The question is which of 8 boron vacancies has a defect formation energy of 0.51 eV, within 0.10 eV. The defect formation energy is calculated for one candidate at a time with PET-OMAD-S in UPET 0.3.1.

From earlier calculations, the outward shift of the neighbours of each candidate is already known:

```
candidate  crystal structure                                                                              defect  mean outward shift of neighbours (Å)
Ti3NbB4                   Pm  B vacancy (site 1 of 4), −2.4% biaxial strain in the (010) plane, cell of 31 atoms                                 0.144
Re7B3                 P6_3mc                                                         B vacancy, cell of 39 atoms                                -0.055
AlBSbAs                 Pmm2                                                         B vacancy, cell of 31 atoms                                -0.074
CaRh2B2                 Fddd                                                         B vacancy, cell of 29 atoms                                -0.035
Ti2TaNbB8               Pmmm                                           B vacancy (site 2 of 2), cell of 23 atoms                                 0.010
WMoB4                  P-3m1                                           B vacancy (site 3 of 4), cell of 47 atoms                                 0.014
OsB2                    Pmmn                                                         B vacancy, cell of 23 atoms                                -0.068
B                       R-3m                                           B vacancy (7-fold site), cell of 47 atoms                                 0.025
```

Since earlier results for boron vacancies show that a larger outward shift of the neighbours mostly comes with a higher defect formation energy, that relation is used to decide which candidate to try.

For the first candidate, the B vacancy in AlBSbAs, the calculated defect formation energy is -0.52 eV.

That is too low, so the next candidate should have an outward shift of the neighbours that is larger: the B vacancy in Ti2TaNbB8, with 0.010 Å. It gives 1.74 eV.

The last two results, joined by a straight line, suggest an outward shift of the neighbours of about -0.036 Å. That makes the B vacancy in CaRh2B2 the next choice, with -0.035 Å, and it returns 1.56 eV.

Being too high, this calls for a candidate with an outward shift of the neighbours that is smaller. The B vacancy in OsB2, at -0.068 Å, gives 1.50 eV.

Going by the results so far and the rule that guided the search, the crystal we want should have an outward shift of the neighbours somewhere between -0.074 Å and -0.068 Å, but none of the candidates still untried falls in that range. The closest result came from the B vacancy in OsB2, at 1.50 eV, so this is where the search ends after four runs.